**Share of Ga replaced by Al as a route to a target formation energy in MgGa4CdO8 (F-43m)**

For MgGa4CdO8 (F-43m), the aim is a formation energy of -2.296 eV/atom, within 0.040 eV/atom, and the share of Ga replaced by Al needed for it is sought through calculations with PBEsol in CP2K. Runs could be performed at 0, 25, 50, 75 and 100 % and at no other settings.

The first run, at 100 %, gives -2.706 eV/atom.

With the first run placed at the extreme end of the range and its result too low, the search could only move in one direction. 50 % was therefore tried next, giving -2.293 eV/atom.

Since this is within the tolerance of the target value, the search was complete after two runs.